Among 9 crystals with the rutile structure, we look for one with a band gap of 7.563 eV within 0.200 eV, calculating candidates one at a time with HSE06 in the unnamed plane-wave code. The structures had been relaxed with PBEsol before these calculations.

Each candidate's mean atomic mass, already known, is listed in the table.

```
candidate  mean atomic mass (u)
RuO2                      44.36
HfO2                      70.16
GeO2                      34.88
WO2                       71.95
NbO2                      41.63
SnO2                      50.24
SiO2                      20.03
MoO2                      42.65
ZnF2                      34.46
```

Earlier results for crystals with the rutile structure show that those with a higher mean atomic mass mostly have a smaller band gap, which guides the choice. For the first candidate, SnO2, the band gap is 2.713 eV. A lower mean atomic mass should raise the result, so ZnF2 (34.46 u) is calculated next, giving 6.159 eV. The value falls short of the target, so SiO2, with a lower mean atomic mass of 20.03 u, comes next and gives 7.500 eV. The search therefore ends here, with this crystal as the one sought.